At which uniaxial strain along z does SnS2 (CdI2 type) have a band gap of 1.86 eV, to within 0.02 eV? Calculations with r2SCAN+rVV10 in the unnamed plane-wave code are used to answer this. Runs are possible only at the following settings: -4.68, 0, +1.34 and +3.14 %.

The first run, at 0 %, gives 1.76 eV. As the value is below the target and the direction is not yet known, a run at +3.14 % follows. The result is 1.87 eV. Being within the tolerance, this result concludes the search.